To find out at which pressure the band gap of RbNaO (P4/nmm) equals 1.097 eV to within 0.040 eV, a series of PBEsol calculations was run in ABINIT 10.8.3. Only the settings 0, 1.5, 3 and 6 GPa were available for the runs.

I started with a run at 0 GPa, which gives 0.864 eV. A value below the target was obtained in the first run, which used a setting at one end of the range. The search is therefore continued on the one remaining side, with 3 GPa. The result is 1.311 eV.

From a linear estimate based on the last two runs, the target should be reached at about 1.6 GPa. Running at the nearest available setting, 1.5 GPa, gives 1.107 eV. That is within the tolerance, so this run concluded the search.